The question is this. At which pressure does the change in volume per atom of NbAlO4 (P-4m2) reach -1.682 %, within 0.200 %? Calculations with PBE in VASP 6.6.1 will answer it. Only the settings 2, 4, 6 and 8 GPa can be computed. Values between them are not available.

The first run, at 2 GPa, gives -1.150 %. The value from the first run is too high. That run used the outermost setting, so nothing lies further in that direction. We therefore turn to 4 GPa, and obtain -2.220 %. The target of -1.682 % falls between the results of 2 GPa and 4 GPa, which are adjacent settings. Both miss the tolerance. We therefore report 2 GPa as the closest, with -1.150 %. A linear estimate gives about 3.0 GPa for the target.